Task: determine the biaxial strain in its plane for which the band gap of Bi2S3 (single layer) equals 1.384 eV to within 0.009 eV, using PBEsol calculations in the unnamed code. The runs are restricted to -2, -1, 0, +1 and +2 %, and no other settings are available.

Run 1 at −2 %: 1.473 eV. The first run, at the outermost setting, gave a value that is too high. With that, the search can only move in one direction. Next comes −1 %, with a result of 1.469 eV. Right direction, but not far enough. The next run, at 0 %, gives 1.446 eV.

A straight line through the last two runs reaches the target at about +2.7 %. The nearest available setting is +2 %, which gives 1.301 eV. A linear estimate from the last two runs puts the target near +0.9 %. We take the closest setting, +1 %, and obtain 1.382 eV. The result agrees with the target of 1.384 eV within the tolerance, so no further runs are needed.